# Which biaxial strain in the (0001) plane gives Li4NCl (R-3m) the minimum direct gap we want?

At which biaxial strain in the (0001) plane does the minimum direct gap of Li4NCl (R-3m) reach 1.903 eV, within 0.008 eV? I answer this with PBE calculations in CP2K. Runs are available at -3, -2, -1 and 0 % and at no other setting.

Starting at 0 %, I obtain 1.880 eV.

My first run already used a setting at one end of the range, and its value came out too low. That leaves only settings on one side, so I try -2 % next. It gives 1.951 eV.

According to a linear estimate from the last two runs, about -0.6 % should hit the target. The nearest available choice is -1 %. It yields 1.919 eV.

Neither -1 % nor 0 % gives a result within the tolerance, although they are neighbours and 1.903 eV lies between their results. There is no setting in between to try. The closest is -1 %, at 1.919 eV, and a straight line between the two results suggests about -0.6 %.